We searched among 10 crystals of space group Cc for one with a bulk modulus of 51.72 GPa, within 6.00 GPa, calculating the bulk modulus with PET-MAD-S 1.6+D3(BJ) in UPET 0.3.1 for one candidate at a time. Values of the formation energy for all candidates are available from earlier calculations and are listed below.

```
candidate,formation energy (eV/atom)
Hg4Se3S,-0.2473
ZnCdSb3I,-0.2548
AlAuSeS,-0.7288
MgAg2GeTeS3,-0.5804
YGaInN3,-0.8719
TaNbP2,-1.1052
YAlGaN3,-1.3990
Al3As2P,-0.6343
AlCuSeS,-0.8774
GaInSb2,-0.1791
```

The choice of candidates was guided by earlier results for crystals of space group Cc, in which a higher formation energy mostly goes together with a lower bulk modulus. The initial calculation, for YGaInN3, gives 144.18 GPa. The value exceeds the target, and we therefore selected Hg4Se3S, whose formation energy of -0.2473 eV/atom is higher. Its calculation gives 22.18 GPa. A straight line through the last two results puts the target at a formation energy of about -0.3985 eV/atom. Of those left, ZnCdSb3I comes nearest (-0.2548 eV/atom), and it gives 30.47 GPa. As the value lies below the target, the search continued with MgAg2GeTeS3, which has a lower formation energy of -0.5804 eV/atom and gives 47.65 GPa. This crystal is therefore the one sought, and the search ended after four runs.